## The minimum direct gap of ZnS (P6_3mc) as a function of the biaxial strain in the (0001) plane

Using SIESTA with vdW-DF-cx, we search for the biaxial strain in the (0001) plane at which the minimum direct gap of ZnS (P6_3mc) comes to 2.105 eV within 0.020 eV. We used crystal structures relaxed earlier with r2SCAN. The calculations are limited to a fixed set of settings, namely 0, +1, +2 and +3 %.

The first run, at 0 %, gives 2.357 eV.

With the first run already at an end of the range and its value too high, there was just one direction left to go. Moving that way to +1 % gave 2.235 eV.

A linear estimate from the last two results puts the target near +2.1 %. We therefore run at +2 %, the closest available setting, and obtain 2.107 eV.

The result falls within the tolerance, which completes the search in three runs.

The runs discussed so far are gathered below, listed in the sequence in which they were done.

```
strain (%)  minimum direct gap (eV)
0                             2.357
1                             2.235
2                             2.107
```